**B (R-3m): biaxial strain in the (0001) plane required for a given volume per atom**

For B (R-3m), which biaxial strain in the (0001) plane gives a volume per atom of 6.892 Å³ within 0.020 Å³? Calculations with PBEsol in VASP decide. Only the settings -3, -2, -1 and 0 % are available for calculation.

First result, at 0 %, is 7.159 Å³. Result so far: too high. Known relation: stretching a crystal usually gives it more volume. Next setting accordingly: -2 %. Value: 6.898 Å³. This is within the tolerance, and the search ends.